Out of 10 crystals with the spinel structure that contain oxygen, we look for one with a maximum zone-centre phonon frequency without LO shift of 451.3 cm⁻¹, within 8.0 cm⁻¹, and compute the maximum zone-centre phonon frequency without LO shift one candidate at a time with MACE-MPA-0 in MACE. The table gives the mean atomic mass of each candidate, which we know from the start:

```
candidate  mean atomic mass (u)
Ti2CoO4                    31.2
Sc2CdO4                    38.0
MgAl2O4                    20.3
ZnIn2O4                    51.3
Al2CoO4                    25.3
Mg2ZrO4                    29.1
Cu2SnO4                    44.3
MnGa2O4                    36.9
PdRh2O4                    53.7
TiCu2O4                    34.1
```

If we look at earlier results for crystals with the spinel structure that contain oxygen, a higher mean atomic mass mostly comes with a lower maximum zone-centre phonon frequency without LO shift. We choose the next candidate with that in mind.

We begin with TiCu2O4 and get 661.0 cm⁻¹.

That is too high, so we pick a crystal with a higher mean atomic mass: PdRh2O4, at 53.7 u, which gives 454.5 cm⁻¹.

This crystal meets 451.3 cm⁻¹, and we need to look no further.